**Selection of a crystal with a given lattice thermal conductivity at 300 K from crystals of space group P3m1**

Sought is a crystal among 9 crystals of space group P3m1 whose lattice thermal conductivity at 300 K is 3.61 W/(m K) (within 0.80 W/(m K)). Candidates are calculated one after the other with PET-OMat-S, using UPET. For reference, Debye temperature is listed below for all candidates, taken from calculations made earlier.

| candidate | elastic Debye temperature (K) |
|---|---|
| Al6SbP5 | 451.4 |
| AlIn5As3P3 | 277.8 |
| Al3Ga2InSb6 | 239.7 |
| Mg2ZnCdTe4 | 180.9 |
| Ga6SbP5 | 360.5 |
| Al2InAs3 | 314.6 |
| ZnCd3Te4 | 166.4 |
| In6SbP5 | 256.4 |
| AlGaBP3 | 543.0 |

For crystals of space group P3m1, earlier results indicate that the lattice thermal conductivity at 300 K is mostly higher when the Debye temperature is higher. This trend was applied when selecting candidates.

For In6SbP5, the first candidate, a lattice thermal conductivity at 300 K of 8.64 W/(m K) is calculated. Since the value is too high, a lower Debye temperature is looked for. ZnCd3Te4 (166.4 K) is chosen and gives 3.30 W/(m K). This crystal is therefore the one that was sought, and the search ends after two runs.